Search for a target minimum optical phonon frequency among crystals of four elements

The question was which of 12 crystals of four elements had a minimum optical phonon frequency of 56.25 cm⁻¹, within 2.00 cm⁻¹. I calculated the minimum optical phonon frequency for one candidate at a time with SG4 in VASP.

I started from the bulk modulus values that earlier calculations had produced for the candidates:

| candidate | structure | bulk modulus (GPa) |
|---|---|---|
| GaAgHg2Te4 | I-42m | 45 |
| InCu2BSe4 | I-4 | 79 |
| Ga3CuP2Se2 | P-4m2 | 78 |
| AlTlAsP | R3m | 64 |
| Al4GaAs3N2 | I-4m2 | 105 |
| Zn2GaAgTe4 | I-42m | 50 |
| InCdAsTe | R3m | 47 |
| Ga3CuP2S2 | P-4m2 | 87 |
| Ga3CuP2Te2 | P-4m2 | 70 |
| GaHgSbSe | R3m | 51 |
| Al4GaAs3P2 | I-4m2 | 78 |
| Al4GaSb2As3 | I-4m2 | 65 |

I relied on a trend seen in earlier results for crystals of four elements: a higher bulk modulus mostly came with a higher minimum optical phonon frequency. The search began with InCdAsTe, for which I got 31.80 cm⁻¹. The result was below the target, so the next candidate needed a higher bulk modulus. I chose Ga3CuP2Se2 (78 GPa), which gave 50.87 cm⁻¹. Joining the last two results with a straight line gave about 87 GPa for the bulk modulus needed. I picked Ga3CuP2S2 (87 GPa), the nearest one left, and got 66.98 cm⁻¹. The last two points, on a straight line, pointed to a bulk modulus of about 81 GPa. Among the remaining crystals, InCu2BSe4 with 79 GPa was closest. It gave 52.82 cm⁻¹. After four runs, I stopped the search with nothing found. The target was 56.25 cm⁻¹. The results and the search rule put the wanted bulk modulus between 79 GPa and 87 GPa, and no candidate left untried had a bulk modulus there. The nearest we got was InCu2BSe4, with 52.82 cm⁻¹.